**Longitudinal speed of sound of K2PtBr4 (P4/mmm) versus share of Br replaced by I: search for a target value**

Target: a longitudinal speed of sound of 2.05 km/s for K2PtBr4 (P4/mmm), within 0.01 km/s. The share of Br replaced by I is varied, and each run is calculated with PBEsol in VASP 6.6.1. The available settings are limited to 25, 50, 75 and 100 %.

Starting at 25 %, the result is 2.15 km/s. With the value of the first run too high at the extreme setting, the search can proceed in one direction only. It continues with 75 %, giving 2.00 km/s. The last two runs, joined by a straight line, point to about 58 %. The nearest setting, 50 %, gives 2.05 km/s. This satisfies the target within tolerance, and the search ends.